**Matching a wanted maximum zone-centre phonon frequency without LO shift for TiAlCoMo (Pmmm) by adjusting the biaxial strain in the (010) plane**

Target: a maximum zone-centre phonon frequency without LO shift of 404.2 cm⁻¹ for TiAlCoMo (Pmmm), give or take 5.0 cm⁻¹. The setting to find is the biaxial strain in the (010) plane. Calculations are done with PBE in VASP. The available settings are -3, -1.5, 0, +1.5 and +3 %. There are no runs at any other setting.

The first calculation, at 0 %, yields 390.6 cm⁻¹. That is too low, and one run does not tell us which way to go. So a second run at −1.5 %: it gives 414.8 cm⁻¹. No available setting hits 404.2 cm⁻¹ within the tolerance. The two neighbours −1.5 % and 0 % bracket it, and of these −1.5 % is closer, at 414.8 cm⁻¹. Linear interpolation between them puts the target at about −0.8 %.